# Which of the crystals that contain lead has the minimum direct gap we want

Which of 15 crystals that contain lead has a minimum direct gap of 0.9 eV, to within 0.1 eV? To find out, the minimum direct gap is calculated for one candidate at a time with PBEsol in GPAW. Each structure had first been relaxed with PBE, a separate method from that used for the calculations themselves. The mean atomic mass of each candidate is already known, and is listed below.

```
candidate            structure  mean atomic mass (u)
ZnPbTe2                 P6_3mc                   132
ScTaPb2S6                 C2/m                    83
Cs2Pb2I3Br3               Pmm2                   130
SnPbO3        cubic perovskite                    75
CdPbS2                     R3m                    96
HfSnPb2O6                  R3m                    81
Zr3Ti2Pb5O15               R3m                    66
Pb2SeS                    Pmm2                   131
HfTi2Pb3O9                P4mm                    69
MgPb2F6                  P-3m1                    61
MoPbH2O6                   R-3                    40
BaTi2PbO6                Fm-3m                    54
PbIF                    P4/nmm                   118
ZnHgPb6S8                 P2/m                   110
CaPb2Cl6                I4/mmm                    74
```

The choice is guided by what earlier results show for crystals that contain lead: those with a higher mean atomic mass mostly have a smaller minimum direct gap.

We start with Cs2Pb2I3Br3, which gives 1.5 eV.

Since the value is above the target, a crystal with a higher mean atomic mass comes next. ZnPbTe2, whose mean atomic mass is 132 u, yields 0.9 eV.

This crystal is the one the search set out to find.